Among 8 crystals of space group P-3m1 that contain nitrogen, one with a maximum atomic spin moment of 2.243 μB (tolerance 0.080 μB) is sought. Each candidate is calculated in turn with PBEsol in the unnamed plane-wave code.

Earlier calculations give the density of states near the Fermi level of each candidate:

```
candidate  DOS within 0.2 eV of the Fermi level (states/eV per atom)
MnAg2N2                                                         0.39
Fe2N3                                                           0.41
Co2N3                                                           0.83
Na2MnN2                                                         0.37
ZrCrN2                                                          0.37
MnCu2N2                                                         0.28
ZrVN2                                                           0.70
MgMnMo2N4                                                       0.30
```

In earlier results for crystals of space group P-3m1 that contain nitrogen, densities of states near the Fermi level and maximum atomic spin moments mostly move in opposite directions, a higher density of states near the Fermi level going with a smaller maximum atomic spin moment. This guides the choice. For ZrVN2, tried first, the maximum atomic spin moment comes out at 0.135 μB. The result is too low. MnCu2N2, with the lower density of states near the Fermi level of 0.28 states/eV per atom, follows and gives 2.294 μB. This is the crystal sought. The search took two runs.